At which pressure does the density of Sr2AlSbO6 (Fm-3m) reach 6.316 g/cm³, within 0.030 g/cm³? You answer this with PBE+D4 calculations in VASP 6.6.1. For this task, you pick your runs from 0, 5, 10, 15 and 20 GPa and from nothing else.

You start at 0 GPa and obtain 5.857 g/cm³. So far the result is too low. We know that pressure raises the density. This tells us which side to search, and the next run uses 10 GPa, which gives 6.182 g/cm³. From a linear estimate, the target lies at about 14.1 GPa. You run the nearest setting, 15 GPa, which gives 6.325 g/cm³. That meets the target within the tolerance. The search ends here, after three runs.